### A target transverse speed of sound among crystals that contain palladium

The goal is a transverse speed of sound of 1.79 km/s, with a tolerance of 0.06 km/s, among 11 crystals that contain palladium. We work through them one by one with MACE-MPA-0 calculations in MACE 0.3.16. What we already know for every candidate is the mean atomic mass, listed here.

```
candidate           mean atomic mass (u)
La3Pd3As4 (I-43d)                    104
Ni2Pd (CdI2 type)                     75
NiPd3Pt2SiGe2 (Pm)                   105
Ta3Pd (Pm-3n)                        162
Pd2Pt3 (C2/m)                        160
CuPdSnBi (P3m1)                      124
Co3Pd3Si2Ge (P-6)                     69
MnFe2Pd (P-6m2)                       68
Co3PdSi3Ge (Pm)                       55
FeNi2Pd (I4/mmm)                      70
Fe2Ni6Pd3Pt (Pmm2)                    82
```

So for crystals that contain palladium, the earlier results suggest a rule: when the mean atomic mass is higher, the transverse speed of sound is mostly lower. We use that to pick candidates.

So we try FeNi2Pd first, and the transverse speed of sound is 2.92 km/s. We're over the target, so the next candidate should have a higher mean atomic mass. CuPdSnBi has 124 u, and it comes out at 1.48 km/s. The linear estimate says a mean atomic mass of about 112 u. The best match left is NiPd3Pt2SiGe2, with 105 u, and it comes out at 1.82 km/s. That is within the tolerance, so this crystal is the one we were looking for, found after three runs.